## Adjusting the lattice parameter a of AlGaAsP (R3m) by varying the share of P replaced by Sb

The task is to find the share of P replaced by Sb at which AlGaAsP (R3m) has a lattice parameter a of 6.94 Å, allowing a deviation of 0.02 Å. To do so, we perform calculations with PBEsol in VASP. The calculations can be carried out only at the following settings: 0, 33.3, 66.7 and 100 %.

We begin at 100 % and obtain 7.22 Å. Since the first run sat at the edge of the available settings and its value was too high, the remaining settings all lie on one side. Of these, 66.7 % is tried next and gives 7.08 Å. If we draw a straight line through the last two runs, it meets the target at roughly 33 %. We therefore take the nearest available setting, 33.3 %, and obtain 6.94 Å. With this result the target is met within the tolerance. In total the search required three runs.